To answer at which strain along [010] under uniaxial stress the minimum direct gap of Ge2N2O (Imm2) reaches 4.80 eV within 0.03 eV, runs with GLLB-SC in GPAW are carried out. Before these calculations, all structures were relaxed with PBE. Only the settings -3, -1.5, 0, +1.5 and +3 % were available for the runs.

With +1.5 % as the first setting, the result is 4.33 eV. One run does not reveal in which direction a higher value lies, so a second run is made at −1.5 %. The result is 4.65 eV. From a straight line through the last two points, about −2.9 % should reach the target. Running at the nearest setting, −3 %, gives 4.79 eV. The tolerance is satisfied at this point, which concludes the search.